Task: find which of 8 films with (100) faces has an electron affinity of 5.457 eV, within 0.090 eV. Electron affinity calculated one candidate at a time with SCAN in VASP 6.6.1. Geometry from a prior relaxation with PBEsol. From earlier calculations, band gap is already available for each candidate:

```
candidate	crystal structure	film	band gap (eV)
KIO3(100)	P2_1/m	8.3 Å	3.8
Al2O3(100)	C2/m	11.5 Å	5.1
Mg3H2Cl4(100)	–	7 Å, Cl at the surface	5.0
In3As2P(100)	Imm2	8.5 Å	1.2
Al2Ga2InP5(100)	Imm2	3.9 Å	2.0
AlIn2Cu3O6(100)	C2/m	21.1 Å	0.4
NbNO(100)	I4_1md	5.9 Å	1.6
Al3Sb2P(100)	Cmc2_1	12.5 Å	1.4
```

Earlier results for films with (100) faces show that a larger band gap mostly goes with a smaller electron affinity. This guides the choice of candidates here.

The first candidate, NbNO(100), gives 4.904 eV. This is too low, so the next candidate has a smaller band gap: AlIn2Cu3O6(100), with 0.4 eV. It gives 5.487 eV. This crystal fits. No further candidates checked.